Calculations with MS2 in GPAW determine at which biaxial strain in the (0001) plane the volume per atom of Si5Ge (P3m1) comes to 20.99 Å³ within 0.04 Å³. The available settings are limited to 0, +0.75, +1.5 and +2.25 %.

We start at +0.75 % and obtain 20.75 Å³. We know that stretching a crystal usually gives it more volume. As the present value is too low, the search continues with +1.5 % and obtains 21.00 Å³. The search therefore ends after two runs, since the result falls within the tolerance. Interpolation between the runs gives about +1.470 % as the setting for exactly 20.99 Å³.